# Locating a target formation energy among crystals of space group P-4m2 that contain selenium

The question is which of 8 crystals of space group P-4m2 that contain selenium has a formation energy of -1.04 eV/atom, within 0.03 eV/atom. The formation energy is calculated with PET-OMAD-S in UPET, one candidate at a time. The candidates and their known mean atomic mass are these:

| candidate | mean atomic mass (u) |
|---|---|
| Be4Te3Se | 62.23 |
| Mg2SeS | 39.91 |
| In3CuAs2Se2 | 89.47 |
| HfTiSe4 | 90.37 |
| In3AgAs2Se2 | 95.01 |
| In3AuAs2Se2 | 106.15 |
| Zn6SeS5 | 52.63 |
| In3CuSb2Se2 | 101.18 |

Among crystals of space group P-4m2 that contain selenium, a higher mean atomic mass has mostly come with a higher formation energy in earlier results, which guides the selection.

Starting with In3AgAs2Se2, the result is -0.28 eV/atom.

Since the result lies above the target, the next candidate should have a lower mean atomic mass. The choice is Zn6SeS5 (52.63 u), giving -0.80 eV/atom.

Since the result is too high, Mg2SeS is taken next, with its lower mean atomic mass of 39.91 u. It gives -1.31 eV/atom.

After three runs, the search closes without a match. The guiding rule and the data gathered point to a mean atomic mass between 39.91 u and 52.63 u, but none of the remaining candidates lies there. The nearest value obtained was that of Zn6SeS5, at -0.80 eV/atom.